Problem: 10 films with (001) faces are candidates for an ionisation energy of 6.07 eV, within 0.20 eV. We calculate them one by one with HISS in the unnamed plane-wave code. A separate method, HSE06, was used to relax the structures first.

From earlier calculations, the candidates have the following values of band gap.

```
candidate	crystal structure	film	band gap (eV)
Ag2SeO4(001)	Fddd	6.3 Å	4.042
Bi2SO2(001)	Pnnm	9.5 Å	1.576
GeN2(001)	Pa-3	4.7 Å	2.902
BaMoO4(001)	I4_1/a	6.3 Å	6.416
Ba2CuP2O8(001)	C2/m	19.8 Å	4.677
SrGeF6(001)	Fm-3m	12.6 Å	9.358
Ca2PN3(001)	Cmce	5.6 Å	3.630
ScVO4(001)	I4_1/a	10.6 Å	4.851
GaBiO3(001)	Pcca	9.9 Å	3.405
BaTiS4(001)	C2/c	5.6 Å	3.029
```

Earlier results for films with (001) faces show that a larger band gap mostly goes with a higher ionisation energy. This guides the choice.

First, BaMoO4(001). Its ionisation energy comes out as 8.57 eV. The result is above the target, so we move to a smaller band gap and take Ag2SeO4(001), at 4.042 eV. Result: 8.61 eV. The value for Ag2SeO4(001) is further off than before, against the rule of thumb. Band gap is not all that matters, and the search continues. Since the value is too high, Bi2SO2(001) follows, its band gap being smaller at 1.576 eV. It yields 5.39 eV. By a straight line through the last two points, the target needs a band gap near 2.097 eV. GeN2(001), with 2.902 eV, is closest among the rest and yields 6.03 eV. This crystal meets the tolerance and ends the search.